**Strain normal to the plane of TlCl (rock salt) as a function of biaxial strain in the (110) plane**

At which biaxial strain in the (110) plane does the strain normal to the plane of TlCl (rock salt) reach -1.1 %, within 0.2 %? This is determined by calculations with PBEsol in VASP 6.6.1. No settings other than -2, -1, +1 and +2 % were considered in the calculations.

The first run, at +2 %, gives -2.1 %. The next run used -1 %, which gave 1.1 %. This setting was chosen on the side indicated by physics, since a crystal that is stretched in a plane usually gets thinner across it and the preceding value was too low. The last two runs, joined by a straight line, place the target at about +1.1 %. At +1 %, the nearest setting available, -1.1 % is obtained. The target -1.1 % is thereby reached within the tolerance, and no further runs were made.